The question was which of 12 crystals that contain niobium had a minimum direct gap of 3.190 eV, within 0.070 eV. The minimum direct gap was calculated for one candidate at a time with HSE06@PBE in GPAW. All crystals were taken in structures that had already been relaxed with PBE. The mean atomic mass was already known for each candidate and is listed below.

| candidate | mean atomic mass (u) |
|---|---|
| TaNbAg2O6 (P4/m) | 58.56 |
| NaLiNbSbS6 (R3) | 43.70 |
| Li16Nb2N8O (R-3) | 15.74 |
| MgNb2O6 (P4_2/mnm) | 34.01 |
| Rb2TaNbO6 (Fm-3m) | 54.08 |
| TaNbH2O6 (R-3) | 37.19 |
| NbGaPb2O6 (P4/mmm) | 67.30 |
| NbPb2AsO6 (Amm2) | 67.82 |
| Na2TaNbO6 (Cm) | 41.58 |
| Y2TaNbO8 (C222) | 48.30 |
| Nb2Pb2O7 (Fd-3m) | 64.75 |
| Li3Ta2NbO9 (P-3m1) | 41.31 |

The search was guided by a trend seen earlier for crystals that contain niobium: where the mean atomic mass was higher, the minimum direct gap was mostly smaller.

Li3Ta2NbO9 was calculated first. Its minimum direct gap was 3.961 eV. To bring the value down, Rb2TaNbO6 was calculated next, its mean atomic mass being 54.08 u and thus higher. The result was 3.518 eV. A straight line through the last two results put the target at a mean atomic mass of about 63.53 u. Of the remaining candidates, Nb2Pb2O7 came nearest, at 64.75 u, and it gave 2.636 eV. Drawing a straight line through the previous two results pointed to a mean atomic mass of about 58.05 u. Among those left, TaNbAg2O6 (58.56 u) was closest. Its result was 3.298 eV. The search stopped at this point. Its guiding rule, applied to the results obtained so far, pointed to a mean atomic mass between 58.56 u and 64.75 u. No untried candidate had a mean atomic mass in that interval. The nearest value found was 3.298 eV, for TaNbAg2O6.